Screening crystals that contain platinum for a set maximum zone-centre phonon frequency without LO shift

The task is to find, among 14 crystals that contain platinum, a crystal with a maximum zone-centre phonon frequency without LO shift of 336 cm⁻¹ give or take 2 cm⁻¹. We work through the candidates one by one, using PBE+D3(BJ) in the unnamed plane-wave code. Earlier calculations provide the mean nearest-neighbour distance of every candidate, as listed here.

```
candidate        mean nearest-neighbour distance (Å)
TaPtS4 (P2/m)                                 2.4269
NbPtS4 (P2/m)                                 2.4246
PtSnS4 (P3m1)                                 2.4839
PtSnSeS3 (P3m1)                               2.5118
PtSnS4 (C2/m)                                 2.4287
PtMoS4 (P2/m)                                 2.4045
PtSn2 (P-3m1)                                 2.7146
ZrPtS4 (P2/c)                                 2.4395
ZrPtSe2S2 (Pm)                                2.4878
Pt3Se4S2 (C2/m)                               2.4583
PtSeS (P-6m2)                                 2.5047
PtSnS4 (P-3m1)                                2.4865
Pt2SnS6 (P-3m1)                               2.4547
TiPtS4 (P2/m)                                 2.4078
```

Earlier results show that, for crystals that contain platinum, the maximum zone-centre phonon frequency without LO shift is mostly lower where the mean nearest-neighbour distance is larger. This is the rule we use to pick candidates.

First up is TaPtS4. Its maximum zone-centre phonon frequency without LO shift is 346 cm⁻¹. The value lies above the target, so we turn to ZrPtS4, whose mean nearest-neighbour distance of 2.4395 Å is larger. It comes out at 340 cm⁻¹. The result is above the target. We therefore move to a larger mean nearest-neighbour distance and try Pt2SnS6 (2.4547 Å), which gives 352 cm⁻¹. The result for Pt2SnS6 moved away from the target, against the rule of thumb, so mean nearest-neighbour distance is not all that matters. The search goes on. We are too high, which points to a crystal with a larger mean nearest-neighbour distance. With 2.4839 Å, PtSnS4 (P3m1) fits, and it gives 352 cm⁻¹. Too high. The next candidate should have a larger mean nearest-neighbour distance, so we pick PtSeS, with 2.5047 Å, and get 294 cm⁻¹. Joining the last two results with a straight line points to a mean nearest-neighbour distance of about 2.4896 Å. Among the remaining crystals, ZrPtSe2S2 is closest with 2.4878 Å. It yields 337 cm⁻¹. This is the crystal that meets the target, found after six runs.